Selecting a crystal by volume per atom from crystals of two elements

This section looks among 15 crystals of two elements for one whose volume per atom lies within 0.70 Å³ of 29.92 Å³. Each candidate was calculated in turn with PBE in VASP. The search draws on the known mean atomic mass of each candidate, given in this table.

```
candidate           mean atomic mass (u)
VS (NiAs type)                        42
Ge3C (R3m)                            57
Ir2Si3 (P-3m1)                        94
ZnSb4 (P2_1/c)                       110
CrPb (NiAs type)                     130
Ti7Nb (Im-3m)                         53
GaCd3 (R-3m)                         102
Fe4Pd (R-3m)                          66
ScZn5 (P6/mmm)                        62
Fe2Au3 (I4/mmm)                      141
MnSi2 (I4/mcm)                        37
LaTl3 (Cu3Au type)                   188
BaAs2 (P6/mmm)                        96
BiF3 (P6_3/mmc)                       66
TaP (NiAs type)                      106
```

Among crystals of two elements, a higher mean atomic mass has mostly gone with a larger volume per atom in earlier results. This guided the choice of candidates.

A first calculation for Fe2Au3 gave 15.77 Å³. As the result was below the target, the next candidate needed a higher mean atomic mass. LaTl3, with 188 u, gave 29.45 Å³. This crystal is the one that was sought, and the search ended after two runs.